### Identification of a crystal with a target elastic constant C13 among crystals that contain silicon

The aim was to find which of 12 crystals that contain silicon has an elastic constant C13 of 74.08 GPa to within 5.00 GPa. Candidates were calculated one after another with UPET 0.3.1 at the PET-OMat-S level.

Values of the formation energy are available from earlier calculations for all candidates and are collected in the following table.

| candidate | formation energy (eV/atom) |
|---|---|
| V2SiN (P4/mmm) | -0.076 |
| CoPtSi (half-Heusler) | -0.536 |
| Fe7Si4 (P-6m2) | -0.270 |
| Mg4SiSn3As8 (P3m1) | -0.232 |
| Fe6Si3GeSn2 (P-6m2) | -0.158 |
| Zr3Co3SiGe2 (P-62m) | -0.714 |
| TaV2SiC2 (P3m1) | -0.552 |
| Si3Ge5Pb3C (P3m1) | 0.435 |
| Hf3Co3SiGe2 (P-6) | -0.683 |
| LuMnCoSi2 (I-4m2) | -0.695 |
| ZnSiSb2 (R3m) | 0.101 |
| Hf3Si3N8 (R-3m) | -1.081 |

Earlier results for crystals that contain silicon show that those with a higher formation energy mostly have a lower elastic constant C13. This trend was used to guide the choice of candidates.

The search was started with Hf3Co3SiGe2, giving 140.14 GPa. Since the value exceeded the target, V2SiN, with a higher formation energy of -0.076 eV/atom, was calculated next, yielding 70.65 GPa. This crystal is therefore the one that was sought, and the search was ended.